Among 12 films that contain indium, a maximum atomic spin moment of 3.77 μB, within 0.10 μB, is sought. Each candidate is calculated in turn with PBEsol in GPAW. Earlier calculations give the density of states near the Fermi level for each candidate, as follows.

```
candidate        crystal structure                     film  DOS within 0.2 eV of the Fermi level (states/eV per atom)
Hf2Ti9In(0001)                   –   7 Å, Hf at the surface                                                        1.7
Sc2InFeNi(100)                   –   7 Å, Fe at the surface                                                        1.2
In2Fe3Rh5(110)                   –  10 Å, In at the surface                                                        0.7
MgMn2InGe2(100)                  –   8 Å, In at the surface                                                        0.6
MnInNi2(110)               Heusler                    6.3 Å                                                        0.7
InCoAuBi(010)               Pmn2_1                   21.3 Å                                                        0.7
MnInCu4(10-10)              P6_3mc                    4.2 Å                                                        0.5
InCo2Sb(100)                  P2_1                    4.9 Å                                                        1.1
Ti6InPb(0001)                    –  10 Å, In at the surface                                                        1.3
Ti9Ga2In(0001)                   –   7 Å, Ga at the surface                                                        1.5
InFeCo2(110)               Heusler                    8.3 Å                                                        0.9
Mn2AlInGe2(001)                  –  12 Å, In at the surface                                                        0.5
```

Among films that contain indium, those with a higher density of states near the Fermi level have mostly had a smaller maximum atomic spin moment in earlier results, and the search uses this.

Starting with Ti6InPb(0001) gives a maximum atomic spin moment of 0.42 μB.

The result lies below the target, so MnInCu4(10-10) is tried next, as its density of states near the Fermi level is lower (0.5 states/eV per atom). It gives 3.81 μB.

That is close enough to the target, and this crystal is the one looked for.